At what shear strain between [110] and [001] does the mean nearest-neighbour distance of TaCo2Ru (P4/mmm) reach 2.621 Å, within 0.003 Å? Calculations with PBE in SIESTA answer this. For this search, the available settings are 0, +1.8, +3.6 and +5.4 %. Values in between cannot be calculated.

First try: 0 %. This gives 2.636 Å.

Because the first run sat at the end of the range and came out too high, only one side can be searched. +1.8 % is tried next. It yields 2.620 Å.

The result matches 2.621 Å within the tolerance. We stop here.